The question here is at which biaxial strain in the (0001) plane the density of Ti2TaNbN4 (R3m) reaches 8.65 g/cm³, within 0.01 g/cm³. It is answered with r2SCAN calculations in VASP. Calculations for this entry are available only at -1.6, -0.8, 0, +0.8 and +1.6 %.

The opening run is made at 0 % and comes out at 8.71 g/cm³. The value so far is too high, and since stretching a crystal usually lowers its density, the next setting to try is +0.8 %, which gives 8.65 g/cm³. The answer is therefore +0.8 %, with a value of 8.65 g/cm³, reached in two runs.